**Adjusting biaxial strain in the (0001) plane to reach a target mean nearest-neighbour distance in LiCoO2 (R-3m)**

At which biaxial strain in the (0001) plane does the mean nearest-neighbour distance of LiCoO2 (R-3m) reach 1.9579 Å, within 0.0010 Å? We answer this with calculations using PET-OMAD-S in UPET. Runs can be done at -1.5, -0.75, 0, +0.75 and +1.5 %, and at no other setting.

Starting at +1.5 %, the calculation gives 1.9644 Å.

At this point the result is too high. It is known that stretching a crystal usually moves its atoms apart. Applying this, the next setting is +0.75 %, and the run gives 1.9573 Å.

No further runs are needed, because this value is within the tolerance. In total, the search took two runs.

Exactly 1.9579 Å would lie at about +0.813 %, by interpolation between the runs.